Using GPAW with PBEsol, runs for LiAlS2 (P3m1) at different values of thickness of a film with (11-20) faces are made until the minimum direct gap comes within 0.030 eV of 2.709 eV. We can run at 5.6, 7.5, 9.4 and 11.3 Å, with nothing in between.

First run at 11.3 Å: 2.383 eV.

Undershoot on run one, taken at the limit of the settings. Moving inward to 7.5 Å, the value is 2.711 eV. Close enough to 2.709 eV. Done after two runs.